The question here is which of 11 crystals that contain lead has a minimum direct gap of 2.26 eV, within 0.09 eV. The minimum direct gap was calculated with vdW-DF-C09 in SIESTA 5.4.2, for one candidate at a time. All structures were taken from an earlier relaxation with PBEsol. The mean atomic mass of every candidate is known in advance and is listed below.

\begin{tabular}{lr}
\hline
candidate & mean atomic mass (u) \\
\hline
CdPbSb4O12 (P-31m) & 55 \\
SrPbSb4O12 (P-31m) & 54 \\
Tl2SnPbIBr5 (Pmmm) & 126 \\
SrZrSnPbO6 (I-4) & 60 \\
MgPbSb4O12 (P-31m) & 51 \\
ZrTiPb2O6 (Amm2) & 65 \\
K2SnPbIBr5 (Pmmm) & 93 \\
CsPbI3 (cubic perovskite) & 144 \\
ZnPbSb4O12 (P-31m) & 53 \\
Sr2ZrPbO6 (P4/m) & 57 \\
SnPbO3 (cubic perovskite) & 75 \\
\hline
\end{tabular}

The choice is guided by earlier results for crystals that contain lead: those with a higher mean atomic mass mostly have a smaller minimum direct gap. The first candidate is Tl2SnPbIBr5, whose minimum direct gap comes out as 0.53 eV. Too low a value calls for a lower mean atomic mass. The next candidate is ZrTiPb2O6, at 65 u, and it gives 2.20 eV. That matches the target of 2.26 eV, so this is the crystal sought, found after two runs.